# Which of the crystals of space group Cmc2_1 has the wanted effective hole mass?

The question here is which of 8 crystals of space group Cmc2_1 reaches an effective hole mass of 3.9 mₑ, give or take 0.1 mₑ. We calculated the effective hole mass one candidate at a time, using rev-vdW-DF2 in Quantum ESPRESSO.

Here are the minimum direct gaps of all the candidates, as found in earlier calculations.

| candidate | minimum direct gap (eV) |
|---|---|
| IF3 | 1.9 |
| BrF3 | 2.2 |
| SnPbO2 | 1.7 |
| MgGeO2 | 2.4 |
| ClF3 | 2.7 |
| ZnSnO2 | 1.3 |
| Sn2SbS2I3 | 0.7 |
| GeSnO2 | 2.1 |

Our choice was guided by earlier results for crystals of space group Cmc2_1, where those with a larger minimum direct gap mostly also have a larger effective hole mass.

For BrF3, our first candidate, we get an effective hole mass of 1.9 mₑ. This is lower than we want, so we went to ClF3, whose minimum direct gap of 2.7 eV is larger. We get 3.9 mₑ. This crystal fits the target of 3.9 mₑ, and the search ends after two runs.